# Selecting one of the nitrogen-doped crystals by its maximum gap near the Fermi level

Aim: to find which of 12 nitrogen-doped crystals has a maximum gap near the Fermi level of 1.0 eV, within 0.1 eV. The maximum gap near the Fermi level is calculated with PBEsol in VASP 6.6.1, one candidate at a time.

The table below lists the change in volume per atom of each candidate, taken from earlier calculations.

```
candidate  crystal structure                                                              defect  change in volume (%)
ScZnInO4                 R3m                                           N-doped, cell of 28 atoms                  0.19
WMoO6                   P4cc                                           N-doped, cell of 32 atoms                  0.58
PtS                 P4_2/mmc  N-doped, +1.5% biaxial strain in the (001) plane, cell of 32 atoms                 -1.20
Zr3HfO8                 Pmm2                                           N-doped, cell of 24 atoms                  0.59
SnO2                  rutile    N-doped, +2% biaxial strain in the (001) plane, cell of 24 atoms                  0.48
Si2SnC3                 P3m1                                           N-doped, cell of 24 atoms                 -0.98
ScTaO4                  Cmmm    N-doped, −3% biaxial strain in the (100) plane, cell of 24 atoms                  0.28
Si3SnO8                 Cmmm                                           N-doped, cell of 48 atoms                  0.36
Rb3NbO8                I-42m                                           N-doped, cell of 24 atoms                  1.08
RbTlO                 P4/nmm                                           N-doped, cell of 24 atoms                 -1.77
KS                     P-62m                                           N-doped, cell of 36 atoms                 -1.45
MgZnO2                    Pm                                           N-doped, cell of 24 atoms                  0.63
```

Earlier work on nitrogen-doped crystals shows that a larger change in volume per atom is mostly found together with a larger maximum gap near the Fermi level, and this is used to direct the search. The first candidate is N-doped ScTaO4, and its maximum gap near the Fermi level comes out at 1.9 eV. Too high. Moving to a smaller change in volume per atom, the search takes N-doped Si2SnC3, whose change in volume per atom is -0.98 %, and obtains 0.6 eV. The result falls short of the target. The next candidate therefore has a larger change in volume per atom: N-doped ScZnInO4 (0.19 %), which gives 1.0 eV. The result matches the target of 1.0 eV, so this crystal is the one looked for, found after three runs.